Which of 17 crystals that contain zirconium has a formation energy of −2.8631 eV/atom, within 0.1000 eV/atom? To find out, we calculate the formation energy with r2SCAN in VASP 6.6.1, one candidate at a time. For each candidate, the mean nearest-neighbour distance is known from previous calculations. These values are collected here.

```
candidate	mean nearest-neighbour distance (Å)
ZrTiV2Si4 (Pm)	2.47
Zr3HfO8 (I-42m)	2.06
ZrHfSO (P3m1)	2.43
SrCaZr2O6 (Fm-3m)	2.24
Ca3Zr3In2C2 (P-4m2)	2.54
ZrTa3Si4 (Pm)	2.52
Zr3HfNbN5 (Imm2)	2.25
ZrVMnOs (F-43m)	2.68
ZrAlMoN3 (I4mm)	2.06
ZrHfTiO6 (Imm2)	2.12
ZrHfTi2S8 (C2/m)	2.46
Zr5HfN4 (Pm)	2.28
ZrTiFe2Pb2Bi2O12 (C2)	2.00
ZrPtSi2 (Pmma)	2.55
Zr5TiN6 (Pmmm)	2.25
ZrSnO4 (Pmm2)	2.08
MgZr2ZnO6 (Cm)	2.05
```

For crystals that contain zirconium, earlier results show that the mean nearest-neighbour distance and the formation energy mostly rise together, so that a larger mean nearest-neighbour distance goes with a higher formation energy. We used this trend to pick the next candidate.

Our first choice is ZrTa3Si4, with a calculated formation energy of −0.5457 eV/atom.

That lies above the target, so we move to ZrSnO4, which has a smaller mean nearest-neighbour distance of 2.08 Å. The calculation gives −2.7986 eV/atom.

That matches the target of −2.8631 eV/atom, and so this crystal is the one sought. The search took two runs in total.